This search asks which biaxial strain in the (11-20) plane gives BN (wurtzite) a strain normal to the plane of 0.37 %, within 0.03 %. The calculations are done with PBEsol in Quantum ESPRESSO 7.5. Runs can be done at -1.6, -0.8, +0.8 and +1.6 %, but not at any setting in between or beyond.

At +0.8 %, the first result is −0.16 %.

Physics helps here: a crystal that is stretched in a plane usually gets thinner across it. As the current value is too low, we move to −1.6 %. The result is 0.37 %.

The run at −1.6 % gives 0.37 %, which meets the target, so we stop after two runs.